At which biaxial strain in the (0001) plane does the volume per atom of Ge7Sn (R3m) reach 25.3 Å³, within 0.1 Å³? Calculations with MACE-MPA-0 in MACE answer this. The calculations are limited to -1.5, 0, +1.5 and +3 %.

Starting at 0 %, we obtain 24.8 Å³. With the value too low and given that stretching a crystal usually gives it more volume, the search continues at +1.5 %: 25.3 Å³. That matches 25.3 Å³ within tolerance, so the search stops here, after two runs.